A search among films with (0001) faces for a wanted value of work function

Among 8 films with (0001) faces, I looked for one with a work function of 4.22 eV (within 0.09 eV), calculating candidates one by one with revPBE in SIESTA. Listed here is the mean nearest-neighbour distance of each candidate, as obtained in earlier calculations.

```
candidate    crystal structure                     film  mean nearest-neighbour distance (Å)
Pb(0001)                     –  12 Å, Pb at the surface                               3.5067
Rh(0001)                   hcp                    6.6 Å                               2.6924
Ag2Au(0001)          CdI2 type                   21.7 Å                               2.9552
LiPb(0001)                   –  12 Å, Li at the surface                               3.1527
InPb(0001)                   –  12 Å, In at the surface                               3.5386
CoCu2(0001)              P-3m1                    6.3 Å                               2.5414
SnSb(0001)                   –   7 Å, Sn at the surface                               2.9428
NaPb(0001)                   –  12 Å, Na at the surface                               3.5386
```

The choice of the next candidate is guided by earlier results for films with (0001) faces, in which a larger mean nearest-neighbour distance mostly coincided with a smaller work function.

Starting with LiPb(0001), the result is 2.45 eV. That is too low, so the next candidate should have a smaller mean nearest-neighbour distance: CoCu2(0001), at 2.5414 Å. It gave 4.72 eV. Draw a straight line through the last two points. It reaches the target at a mean nearest-neighbour distance of roughly 2.6760 Å. Rh(0001), at 2.6924 Å, is the closest match left. It gives 4.91 eV. For Rh(0001), the outcome departed from the target instead of approaching it, indicating that the mean nearest-neighbour distance is only a rough guide. Since the result is above the target, I chose a crystal with a larger mean nearest-neighbour distance, namely Ag2Au(0001) (2.9552 Å), which gave 4.30 eV. This is the crystal in question, and the search ends after four runs.